At which pressure does the density of Ni2SiGe (P2_1/m) reach 7.22 g/cm³, within 0.02 g/cm³? Calculations with PBE in VASP answer this. The settings open to calculation are 0, 2, 4, 6 and 8 GPa, and no others.

Starting at 0 GPa gives 6.97 g/cm³. The value so far is too low. Since pressure raises the density, the next run uses 2 GPa, which gives 7.06 g/cm³. Taking the last two runs as a straight line, the target falls at about 5.6 GPa. The closest setting available, 6 GPa, yields 7.23 g/cm³. The result is within the tolerance, and the search stops.

The table below gives every run in order of execution.

| pressure (GPa) | density (g/cm³) |
|---|---|
| 0 | 6.97 |
| 2 | 7.06 |
| 6 | 7.23 |